I search 10 crystals that contain phosphorus for an effective electron mass of 0.385 mₑ ± 0.010 mₑ, calculating one candidate after another with LDA in Quantum ESPRESSO.

I start from the minimum direct gaps of the candidates, which earlier calculations provide:

```json
[
  {"candidate": "GaIn5P6", "structure": "Pm", "minimum direct gap (eV)": 0.57},
  {"candidate": "Al2AsP", "structure": "P-4m2", "minimum direct gap (eV)": 1.31},
  {"candidate": "Al5As3P2", "structure": "R3m", "minimum direct gap (eV)": 2.12},
  {"candidate": "B6Sb5P", "structure": "P3m1", "minimum direct gap (eV)": 0.69},
  {"candidate": "AlIn4As2P3", "structure": "R3m", "minimum direct gap (eV)": 0.36},
  {"candidate": "Al3In3As5P", "structure": "P3m1", "minimum direct gap (eV)": 0.47},
  {"candidate": "Ga5As3P2", "structure": "I-4m2", "minimum direct gap (eV)": 0.96},
  {"candidate": "AlGa4P5", "structure": "R3m", "minimum direct gap (eV)": 1.72},
  {"candidate": "Al4SbAs2P", "structure": "R3m", "minimum direct gap (eV)": 0.70},
  {"candidate": "Ca2PBr", "structure": "R-3m", "minimum direct gap (eV)": 1.51}
]
```

Guide for the choice: in earlier results for crystals that contain phosphorus, crystals with a larger minimum direct gap have mostly had a larger effective electron mass.

Starting with Al2AsP, I obtain 0.288 mₑ. The result is below the target. Next is AlGa4P5, whose minimum direct gap is larger at 1.72 eV. It gives 0.392 mₑ. This crystal fits the requirement. Search complete.